For ScInCdO4 (R3m) I looked for the pressure that gives a lattice parameter c of 27.9807 Å, accepting a deviation of up to 0.0400 Å. The calculations were done with SevenNet-0 in SevenNet. My runs are limited to 0, 2.5, 5, 7.5 and 10 GPa.

At 7.5 GPa the result is 27.6416 Å. Status: the value is too low. From physics, pressure usually shortens the lattice parameters. I therefore ran 2.5 GPa next, which returned 27.9908 Å. That is within tolerance, so I stopped there.